Target: a density of 2.271 g/cm³, within 0.500 g/cm³, among 13 crystals of two elements. Each candidate is calculated separately with r2SCAN in VASP 6.6.1.

The following table gives the mean atomic mass, known beforehand, for every candidate.

| candidate | structure | mean atomic mass (u) |
|---|---|---|
| BaS | P6_3/mmc | 84.7 |
| LaAl6 | Pm-3m | 43.0 |
| GeO2 | P6_222 | 34.9 |
| Ge7Sn | P-43m | 78.4 |
| InSi | I-4m2 | 71.5 |
| Ru7B3 | P6_3mc | 74.0 |
| AuPd | P4/nmm | 151.7 |
| CuF | wurtzite | 41.3 |
| Mg2Ge | antifluorite | 40.4 |
| Ta3W5 | Pmmm | 182.8 |
| Nb2W3 | Fmmm | 147.5 |
| ScN | WC type | 29.5 |
| Mg2C3 | Pnnm | 16.9 |

In earlier results for crystals of two elements, mean atomic mass and density mostly rise together, with a higher mean atomic mass corresponding to a higher density. Candidates are chosen accordingly.

Starting with Mg2Ge gives 3.137 g/cm³. The result is too high. ScN, with a lower mean atomic mass of 29.5 u, follows and gives 4.166 g/cm³. The result for ScN moved away from the target, against the rule of thumb. The mean atomic mass is therefore not all that counts. The search continues. Since the result exceeds the target, the search turns to Mg2C3, whose mean atomic mass is lower, at 16.9 u. Its result is 2.253 g/cm³. This is within the tolerance of the target, so this crystal is the one sought.